BiPO4 (Cmcm): the pressure is sought at which the minimum direct gap equals 4.207 eV within 0.008 eV. Runs use PBEsol in GPAW. Runs are available only at 0, 3, 6 and 12 GPa.

The search begins at 3 GPa, with a result of 4.133 eV. Below target, direction not yet known. A second run at 12 GPa yields 4.211 eV. The target is 4.207 eV, and this result is within tolerance. The search ends after two runs.